At which biaxial strain in the (0001) plane does the volume per atom of NbMoCN (R3m) reach 10.528 Å³, within 0.020 Å³? We answer this with PBE calculations in VASP. The workflow accepts only -3, -2, -1 and 0 % as settings, so the answer has to come from this list.

We start at −2 % and get 10.654 Å³.

So far the result is too high. We know that stretching a crystal usually gives it more volume, so the next run uses −3 % and gives 10.538 Å³.

That is within the tolerance, so no further runs are needed.